For LuSi2 (P6/mmm), the aim is a Fermi velocity of 7.17 ×10⁵ m/s, within 0.01 ×10⁵ m/s. The question is what biaxial strain in the (0001) plane gets there, and PBE calculations in Quantum ESPRESSO answer it. The calculations can only be run at a fixed set of settings: 0, +0.5, +1 and +1.5 %.

A first calculation is made at 0 %. It returns 6.94 ×10⁵ m/s. With the first run at a limit of the range and its value too low, the remaining candidates all lie on one side. Trying +0.5 % next gives 7.00 ×10⁵ m/s. A linear estimate puts the target at about +1.92 %. With +1.5 % as the closest available setting, the calculation returns 7.17 ×10⁵ m/s. That meets the target within the tolerance, so no further runs are needed.